### Identification of a crystal with a specified maximum atomic spin moment among crystals that contain palladium

r2SCAN calculations in VASP are used to identify, among 14 crystals that contain palladium, a crystal whose maximum atomic spin moment equals 3.793 μB within 0.100 μB. One candidate is calculated at a time. Structural relaxation was performed separately, using PBE, before the properties were computed. For each candidate, the density of states near the Fermi level obtained in earlier calculations is summarised in the table below.

```
candidate           DOS within 0.2 eV of the Fermi level (states/eV per atom)
Fe2Ni3Pd2Pt (Pmm2)                                                      0.637
Fe2Pd (Fmmm)                                                            0.830
Ni3Pd (Cmmm)                                                            0.844
Ni3Pd (Fm-3m)                                                           1.023
Ni3Pd (P4/mmm)                                                          1.343
Ni3Pd (Cu3Au type)                                                      1.315
Fe2CoNiPd2 (Amm2)                                                       0.655
Ni2PdPt (P4mm)                                                          0.934
FeNiPdPt (Pmmm)                                                         0.625
TiCoCuPd (P4mm)                                                         0.329
Fe2Pd3Pt2 (I4/mmm)                                                      1.007
FeCo2Pd (P4mm)                                                          0.783
Mn2CoPd (P4/mmm)                                                        0.343
PrInPdO4 (I4mm)                                                         1.185
```

Earlier results for crystals that contain palladium show that a higher density of states near the Fermi level mostly goes with a smaller maximum atomic spin moment, and this trend is used to guide the choice of candidates. A value of 0.863 μB is obtained for Ni3Pd (Cu3Au type), the first candidate. The value falls short of the target, so a candidate with a lower density of states near the Fermi level is chosen. For FeNiPdPt (0.625 states/eV per atom), 3.450 μB is obtained. As the result is too low, Mn2CoPd is calculated next, its density of states near the Fermi level of 0.343 states/eV per atom being lower. It yields 3.735 μB. This result is within the tolerance, so this crystal was identified as the one sought.